Goal: among 11 crystals of two elements, find one whose minimum optical phonon frequency is 214 cm⁻¹, allowing 6 cm⁻¹ either way. We run PBEsol in VASP for one candidate at a time. Earlier calculations give the volume per atom for each candidate:

\begin{tabular}{lrr}
\hline
candidate & structure & volume per atom (Å³) \\
\hline
V3S2 & R32 & 13.8 \\
MgTe & wurtzite & 33.4 \\
InHg2 & I4/mmm & 24.2 \\
Ta2Mo3 & I4/mmm & 16.1 \\
Al2S3 & R-3c & 17.1 \\
NiO & P4\_2/mmc & 9.6 \\
LaIr2 & cubic Laves & 18.6 \\
ZnGa & WC type & 16.2 \\
MgTa3 & Pm-3n & 17.9 \\
Cd7Sn & P4/mmm & 21.8 \\
CoGe & P2\_13 & 11.9 \\
\hline
\end{tabular}

Earlier results for crystals of two elements show that those with a larger volume per atom mostly have a lower minimum optical phonon frequency. We use that to pick the next candidate.

Starting with LaIr2, we get 57 cm⁻¹. That is too low, so we pick a crystal with a smaller volume per atom next: NiO, whose volume per atom is 9.6 Å³. It gives 216 cm⁻¹. The result falls inside the tolerance, so this crystal is the one we were after.